**Finding the pressure at which LuTaO4 (P-4m2) reaches a target density**

The aim is to find the pressure at which LuTaO4 (P-4m2) has a density of 10.91 g/cm³, within 0.05 g/cm³. Each run is a PBE calculation in VASP. Runs are possible at 0, 5, 10, 15 and 20 GPa only.

The first run, at 0 GPa, gives 10.11 g/cm³.

Value too low. The correction follows from the fact that pressure raises the density, so 10 GPa is run next and gives 10.64 g/cm³.

A linear estimate from the last two runs puts the target near 15.1 GPa. The next run is at 15 GPa, the closest setting available, and gives 10.88 g/cm³.

That meets the target of 10.91 g/cm³. Search complete.